Search over thickness of a film with (001) faces for Rh2WO6 (P4_2/mnm). Target density of states near the Fermi level: 0.475 states/eV per atom within 0.020 states/eV per atom. Each run is a BLYP calculation in SIESTA 5.4.2. Geometry relaxation was done separately, using r2SCAN. Calculations can be done for 4.5, 9, 13.5 and 18 Å and for no other settings.

First setting 18 Å. The value comes out as 0.395 states/eV per atom. An extreme setting was used for the first run. The value it gave was too low. The search can only move one way from there. 13.5 Å came next. It gave 0.436 states/eV per atom. The last step went the right way but not far enough. The next run is at 9 Å. It gives 0.482 states/eV per atom. This is close enough. The search is complete after three runs.